Finding the biaxial strain in the (0001) plane that gives TiFe2BiO6 (R3) the wanted density of states near the Fermi level

The question here is at which biaxial strain in the (0001) plane the density of states near the Fermi level of TiFe2BiO6 (R3) reaches 0.775 states/eV per atom, within 0.002 states/eV per atom. I answer it with calculations using PBEsol in VASP. The setup allows runs at 0, +1.5, +3 and +4.5 %, with no settings in between or beyond these.

Starting at 0 %, the calculation gives 0.778 states/eV per atom. The starting point was the extreme setting, and the value it produced was too high. Because no setting lies further out, the remaining candidates are all on one side. Running +3 % gives 0.745 states/eV per atom. With the target between the runs at 0 % and +3 %, the next one is at +1.5 %, giving 0.774 states/eV per atom. That is close enough to the target of 0.775 states/eV per atom, and the search stops after three runs.